A maximum atomic spin moment of 2.57 μB is wanted, within 0.03 μB. The candidates are 11 crystals of space group R-3m. Each is calculated in turn, with PW91 in FLEUR. The crystal structures were relaxed beforehand with PBE. This is a different method. Values of density of states near the Fermi level from earlier calculations are available for all candidates. They are shown here.

```
candidate   DOS within 0.2 eV of the Fermi level (states/eV per atom)
Co3Rh                                                             1.2
Co3Ir                                                             1.3
ZnCoO2                                                            0.7
Co3Cu                                                             1.0
FeCo                                                              1.1
Nb3CrN4                                                           0.5
CrW3N4                                                            0.4
In2Fe3                                                            0.9
Fe2Co4SiSb                                                        0.6
Co3Pd                                                             1.2
Ni4Pt                                                             1.6
```

Among crystals of space group R-3m, a higher density of states near the Fermi level has mostly been found together with a smaller maximum atomic spin moment. The choice of candidates is guided by this. First, FeCo is calculated. The result is 2.51 μB. Too low a value is found. Next comes Co3Cu, whose density of states near the Fermi level is lower, at 1.0 states/eV per atom. The result is 1.71 μB. The result for Co3Cu moved away from the target. This goes against the rule of thumb. So the density of states near the Fermi level is not all that counts. The search is continued. Since the value is too low, we choose CrW3N4, which has a lower density of states near the Fermi level of 0.4 states/eV per atom. The calculation yields 2.55 μB. The crystal sought has therefore been found.